The aim is to identify which of 8 crystals that contain titanium has a formation energy of -1.416 eV/atom within 0.050 eV/atom. Candidates are calculated one after another with PET-OMAD-S in UPET 0.3.1.

The volume per atom of each candidate, known from earlier calculations, is listed below.

| candidate | structure | volume per atom (Å³) |
|---|---|---|
| TiAg | P-3m1 | 16.7 |
| TiTaSi4 | F222 | 14.1 |
| Ti6Ta5NbAl12 | I4/mmm | 16.1 |
| HfTi3Si8 | Pmm2 | 14.4 |
| Ti2NbVSi8 | C222 | 13.6 |
| TiTaNbAl5 | P4/mmm | 16.0 |
| ZrHf2Ti2N5 | Imm2 | 10.7 |
| HfTiCN | Cm | 10.8 |

Among crystals that contain titanium, earlier results show that the formation energy is mostly higher where the volume per atom is larger. The candidates are chosen with this in mind. As the first candidate, TiAg is calculated, and its formation energy comes out as 0.016 eV/atom. The last result exceeds the target. A candidate with a smaller volume per atom is therefore calculated: HfTiCN (10.8 Å³), which yields -1.481 eV/atom. A larger volume per atom is sought in the next candidate because the last result lies below the target. This leads to Ti2NbVSi8, with 13.6 Å³, which gives -0.642 eV/atom. The search was concluded without a match after three runs. Based on the results obtained and the rule used to guide the search, the sought crystal is expected to have a volume per atom between 10.8 Å³ and 13.6 Å³, but none of the untried candidates falls within this range. The closest result was obtained for HfTiCN, with -1.481 eV/atom.